Which of 11 crystals of space group I-4m2 reaches a band gap of 2.78 eV, within 0.20 eV? To answer this, I computed the band gap of one candidate at a time with HSE06 in the unnamed code. The table below gives the known mean atomic mass of every candidate.

| candidate | mean atomic mass (u) |
|---|---|
| LuScV2O8 | 37.48 |
| In2AuBiSe2 | 132.26 |
| Ga3As2N | 62.17 |
| SrTiNiAs2 | 68.80 |
| Zr2SiGeO8 | 34.26 |
| TiSnO4 | 38.43 |
| Mg2Cd3S5 | 54.61 |
| SrCu4PbO4 | 61.30 |
| Ti2SiGeO8 | 27.04 |
| Zn3Be2SeS4 | 42.14 |
| BaMgIn3 | 101.22 |

I chose candidates using a trend seen in earlier results for crystals of space group I-4m2: those with a higher mean atomic mass mostly have a smaller band gap.

The first candidate was BaMgIn3, for which I obtained a band gap of 0.00 eV. The value falls short of the target. I therefore chose a candidate with a lower mean atomic mass, namely SrCu4PbO4 (61.30 u), and obtained 2.45 eV. Drawing a straight line through the two most recent points, I expect the target at a mean atomic mass of roughly 55.92 u. I therefore calculated Mg2Cd3S5, whose mean atomic mass of 54.61 u is the closest left, and obtained 2.87 eV. With this result inside the tolerance, I identified this crystal as the one sought.